## Search over share of S replaced by Te for the lattice parameter c of Mg2SeS (R-3m)

Mg2SeS (R-3m), lattice parameter c. Want 19.110 Å, within 0.060 Å. Will scan share of S replaced by Te. PBEsol calculations in the unnamed code. The available settings are 0, 25, 50, 75 and 100 %. Nothing in between can be run.

Started at 25 %. Result: 18.768 Å. Too low. Probe at 50 % to find the direction. It gives 19.088 Å. That is within the tolerance. We stop here.